The question here is which of 10 crystals of space group P-6m2 reaches an elastic constant C44 of 46.5 GPa, within 7.0 GPa. Candidates are calculated one after the other with HSE06, using the unnamed code. For each candidate, the mean nearest-neighbour distance is already known from previous calculations. These values are listed below.

| candidate | mean nearest-neighbour distance (Å) |
|---|---|
| V3MoN4 | 2.06 |
| Sr2NiCuP2 | 2.59 |
| Ta3WN4 | 2.20 |
| Ti3MoN4 | 2.12 |
| RuMoGe | 2.55 |
| NbRuGe | 2.59 |
| Sr2NiCuSb2 | 2.83 |
| VRuGe | 2.52 |
| Sr2NiCuAs2 | 2.67 |
| TaRuGe | 2.59 |

Within crystals of space group P-6m2, previous results show an opposite trend between the two properties: as the mean nearest-neighbour distance increases, the elastic constant C44 mostly decreases. The next candidate is chosen with this in mind.

The first candidate is Sr2NiCuAs2, and its elastic constant C44 comes out as 35.7 GPa.

That is below the target. The next candidate therefore has a smaller mean nearest-neighbour distance: Sr2NiCuP2, at 2.59 Å, which gives 41.3 GPa.

This crystal fits the search, and no further candidates are needed.